In this section, 11 crystals of space group C222 that contain oxygen were searched for one with a lattice parameter a of 5.478 Å to within 0.020 Å. The runs were made one after another with PET-OMAD-S in UPET 0.3.1.

For every candidate, the mean atomic mass had been known beforehand. The values are given below.

```
candidate  mean atomic mass (u)
HfTi3O8                    37.5
Ge2SnO6                    40.0
Ti2SnO6                    34.5
TaNb3O8                    49.0
ZrTi3O8                    30.2
Si2GeO6                    25.0
HfSi2O6                    36.7
TiSi2O6                    22.2
ZrHfTi2O8                  41.1
ZrSi2O6                    27.0
Zr3TiO8                    37.5
```

The selection was guided by earlier results for crystals of space group C222 that contain oxygen, in which the lattice parameter a was mostly larger where the mean atomic mass was higher.

1. The search began with HfSi2O6, which gave 5.179 Å.
2. The value lay below the target. The next candidate therefore had a higher mean atomic mass: TaNb3O8, with 49.0 u, which gave 5.696 Å.
3. A straight line through the two most recent results met the target at a mean atomic mass of about 43.8 u. Since ZrHfTi2O8 came nearest with 41.1 u, it was taken next and gave 5.476 Å.

The crystal examined last was accordingly the one being looked for.